For VSn2S6 (P-3m1), the pressure is sought at which the lattice parameter c equals 16.61 Å, with a tolerance of 0.04 Å. The values are obtained from calculations with rev-vdW-DF2 in VASP. Results can be obtained at 0, 1, 2 and 3 GPa, and at no other settings.

At 0 GPa, the first run produces a value of 17.27 Å. It is known that pressure usually shortens the lattice parameters. As the value at this stage is too high, the search proceeds to 2 GPa, which gives 16.59 Å. This agrees with the target within the tolerance, so no further calculation is required. The exact target of 16.61 Å would, according to interpolation between the runs, be attained at about 1.94 GPa.